Calculations with PBEsol in VASP 6.6.1 are used to determine the biaxial strain in the (001) plane at which the volume per atom of NbVSe4 (Cmmm) equals 21.04 Å³, within 0.05 Å³. Calculations are available only at the following settings: -2, -1, 0, +1 and +2 %.

The first run, at −1 %, gives 20.92 Å³.

It is known that stretching a crystal usually gives it more volume. As the value was too low, the search moved to 0 %, and the result was 21.18 Å³. Neither −1 % nor 0 % gives a result within the tolerance of the target value, although the target of 21.04 Å³ lies between their results and no setting lies between them. The best available result is 20.92 Å³, at −1 %. By linear interpolation, the target would be reached near −0.5 %.